Searching crystals of space group C2 for a chosen band gap

We search 9 crystals of space group C2 for a band gap of 1.56 eV, within 0.10 eV. Candidates are calculated one by one with PBE in VASP 6.6.1.

The formation energy of every candidate is known from earlier calculations. The table lists them.

```
candidate   formation energy (eV/atom)
Al7InAs2P6                      -0.539
TaNbSb2                         -0.056
YAl4GaN6                        -0.971
Na6TaNbO16                      -1.379
RbK3Pd6Te8                      -0.633
Hf2Nb4B4C                       -0.589
Ta2WSi4Ge2                      -0.273
LuScTa2O8                       -3.212
LaLuNb2O8                       -3.191
```

Among crystals of space group C2, those with a higher formation energy mostly have a smaller band gap, according to earlier results. The search follows this.

Starting with Na6TaNbO16, we obtain 2.71 eV. We need to come down, so we choose Al7InAs2P6, whose formation energy is higher, at -0.539 eV/atom. This gives 1.59 eV. This crystal fits. No further candidate is needed.